## Setting the volume per atom of MnZn (CsCl type) through the biaxial strain in the (110) plane

This section describes how I searched for the biaxial strain in the (110) plane at which the volume per atom of MnZn (CsCl type) equals 13.08 Å³ within 0.03 Å³, with calculations at the PBEsol level in VASP 6.6.1. Only -1, 0, +1 and +2 % can be used as settings.

A first run at 0 % results in 12.71 Å³. I found the value to be too low. As stretching a crystal usually gives it more volume, the next setting to try was +1 %, and it gave 12.89 Å³. A straight line through the last two runs reaches the target at about +2.1 %. The nearest available setting is +2 %, which gives 13.08 Å³. This is within the tolerance of the target, so I stopped the search here.